Which of 11 crystals of space group Cmcm reaches a Fermi velocity of 4.031 ×10⁵ m/s, to within 0.100 ×10⁵ m/s? Candidates are calculated in turn with LDA in SIESTA.

Values of the volume per atom, known from earlier calculations, are given for each candidate in the table below.

```
candidate	volume per atom (Å³)
HfB	12.4
NiB	7.7
MoB	10.0
ZrNi	15.5
TaB	10.9
ZrAl	18.8
CaSi	22.2
BaSn	36.9
ZrPt	18.3
BaSi	29.3
WB	10.1
```

Earlier results for crystals of space group Cmcm show that those with a larger volume per atom mostly have a lower Fermi velocity, and this guides the choice of candidates.

1. For ZrAl, the first candidate, the result is 3.656 ×10⁵ m/s.
2. Since the result falls short of the target, the next choice is ZrNi, whose volume per atom of 15.5 Å³ is smaller. It yields 3.172 ×10⁵ m/s.
3. The step to ZrNi led away from the target, against the rule of thumb, so the volume per atom cannot be the whole story. The search carries on. With the result below the target, the search moves to a smaller volume per atom and takes MoB (10.0 Å³), which gives 5.996 ×10⁵ m/s.
4. The last two results, taken along a straight line, suggest a volume per atom of roughly 13.8 Å³. Among the candidates left, HfB with 12.4 Å³ is the closest match and gives 4.057 ×10⁵ m/s.

This crystal meets the target of 4.031 ×10⁵ m/s, so the search ends after four runs.